At which pressure does the volume per atom of RuO2 (rutile) come to 10.23 Å³, within 0.02 Å³? We answer this with calculations using GFN1-xTB in tblite. We restrict the calculations to the settings 0, 3, 6 and 9 GPa, since the setup admits no others.

Starting at 0 GPa, we find 10.56 Å³. The current value is too high. Since pressure lowers the volume per atom, the search moves to 3 GPa, which gives 10.39 Å³.

A linear estimate from the last two runs places the target near 5.8 GPa. We run at 6 GPa, the closest setting available, and obtain 10.22 Å³. The result meets the target of 10.23 Å³ within the tolerance, so the search stops here.